Crystals of three elements: identification of a crystal with a target band gap

Among 10 crystals of three elements, one with a band gap of 12.647 eV (tolerance 0.100 eV) is sought. Each candidate is calculated in turn at the G0W0@PBEsol level in VASP 6.6.1. The calculations were performed on structures previously relaxed with PBEsol.

Known values of the mean atomic mass for all candidates are given in the following table.

| candidate | structure | mean atomic mass (u) |
|---|---|---|
| LiHF2 | R-3m | 11 |
| MgHgS2 | R3m | 72 |
| LiCoO2 | R-3m | 24 |
| SrMgSe2 | P4/mmm | 67 |
| AlIn2P3 | P3m1 | 58 |
| CaBe2P2 | P-3m1 | 24 |
| AlGa2Sb3 | I-4m2 | 89 |
| SrMgO2 | P4/mmm | 36 |
| NaLi7Se4 | P-43m | 32 |
| YGaN2 | P-4m2 | 47 |

Earlier results for crystals of three elements show that those with a higher mean atomic mass mostly have a smaller band gap. This guides the choice of candidates. The first candidate is AlGa2Sb3. Its band gap comes out as 1.035 eV. The result falls short of the target. The next candidate has a lower mean atomic mass: LiHF2 (11 u), which gives 12.663 eV. The crystal therefore matches the target, and no further candidates are needed.